The question addressed here was at which biaxial strain in the (0001) plane the minimum direct gap of MoTe2 (P6_3/mmc) would equal 0.97 eV to within 0.01 eV. It was answered with rev-vdW-DF2 calculations in VASP 6.6.1. The grid of settings comprised -1.5, -0.75, 0, +0.75 and +1.5 % only.

The initial setting was 0 %, giving 1.02 eV.

As the first result lay above the target and its dependence on the setting was not yet known, the next run was made at +0.75 %. This gave 0.97 eV. The run at +0.75 % gave 0.97 eV, which met the target of 0.97 eV.